# Adjustment of the density of Nb2O5 (C2/m) through the biaxial strain in the (001) plane

The question addressed here is which biaxial strain in the (001) plane yields a density of 4.76 g/cm³ for Nb2O5 (C2/m), within 0.01 g/cm³. It is answered by LDA calculations in SIESTA. The settings accessible to the calculations are restricted to -2, -1, 0, +1 and +2 %.

A first run at 0 % gives 4.64 g/cm³. Because stretching a crystal usually lowers its density, and the current value is too low, the search was moved to −1 %. There, 4.70 g/cm³ was obtained.

A linear estimate from the last two runs places the target at about −2.0 %. The calculation is therefore performed at −2 %, the closest available setting, and yields 4.76 g/cm³. Since the deviation from 4.76 g/cm³ is within the tolerance, this setting was accepted and the search was terminated after three runs.

The calculations discussed in this section are collected below, listed in the order in which they were made.

```
strain (%)  density (g/cm³)
0                      4.64
−1                     4.70
−2                     4.76
```